## Lu (hcp): setting the basal-plane phonon-limited resistivity at 300 K with the pressure

Using r2SCAN in the unnamed code, we look for the pressure that brings the basal-plane phonon-limited resistivity at 300 K of Lu (hcp) to 72.78 μΩ cm, with a tolerance of 0.40 μΩ cm. The available settings are limited to 0, 2, 4 and 8 GPa.

The first run, at 8 GPa, gives 65.76 μΩ cm. The value from the first run, made at one end of the range of settings, is too low. The remaining candidates all lie on one side of it. Taking 2 GPa next, we get 68.48 μΩ cm. Still short of the target, though closer. Going further, to 0 GPa, we obtain 72.81 μΩ cm. That is within the tolerance, so the search ends here. If we interpolate between the runs, the value would be exactly 72.78 μΩ cm at roughly 0.01 GPa.